Among 14 crystals that contain tantalum, we look for one whose maximum zone-centre phonon frequency without LO shift equals 376 cm⁻¹ within 30 cm⁻¹. SevenNet calculates the maximum zone-centre phonon frequency without LO shift at the SevenNet-0 level for one candidate at a time. The table below lists the mean nearest-neighbour distance of each candidate from earlier calculations.

```
candidate         mean nearest-neighbour distance (Å)
TaNbO4 (Cmmm)                                    2.03
TaNb2Al7Cu2 (Cm)                                 2.66
TaNb2C3 (Cm)                                     2.23
Ta2SeC (P-6m2)                                   2.40
LuTaSe4 (P-4m2)                                  2.75
Na2TaNbO6 (R3)                                   2.03
CsLiTa2O6 (Pmm2)                                 1.99
TaMoC2 (P-3m1)                                   2.24
TaAlO4 (P-4m2)                                   1.92
TiTaAl2 (Pmmm)                                   2.79
TiTaW2 (Cmm2)                                    2.71
TaNbV2O10 (P4)                                   1.76
TaNbH2O6 (R3)                                    1.53
TaN (rock salt)                                  2.21
```

Within crystals that contain tantalum, a larger mean nearest-neighbour distance mostly means a lower maximum zone-centre phonon frequency without LO shift, as earlier results show. This trend steers the selection. The first candidate is CsLiTa2O6, with a maximum zone-centre phonon frequency without LO shift of 895 cm⁻¹. Too high. The next choice is TaNb2Al7Cu2, with a larger mean nearest-neighbour distance of 2.66 Å, and it returns 373 cm⁻¹. The result lies within the tolerance, so this is the crystal we look for, found after two runs.